The Young's modulus of In5Sb2As3 (Cm) was to be brought to 72.9 GPa, within 1.0 GPa, by choice of the share of In replaced by Al. The runs used PET-MAD-S 1.6 in UPET. Only the settings 0, 20, 60, 80 and 100 % were available for the runs.

The first run, at 80 %, gave 79.4 GPa.

Too high so far. One run alone could not show the direction, and a second was made at 60 %, with 72.9 GPa.

The result fell within the tolerance, and no further runs were needed.